**Which share of B replaced by Al gives BP (zinc blende) the wanted Grüneisen parameter**

At which share of B replaced by Al does the Grüneisen parameter of BP (zinc blende) reach 0.60, within 0.01? We answer this with PBEsol calculations in Quantum ESPRESSO 7.5. We can run calculations only at 0, 33.3, 66.7 and 100 %.

The search begins at 66.7 %, with a result of 0.57.

The value lies below the target. A single run gives no direction, so we try 33.3 % next and obtain 0.60.

This lies within the tolerance of the target, so the search ends here.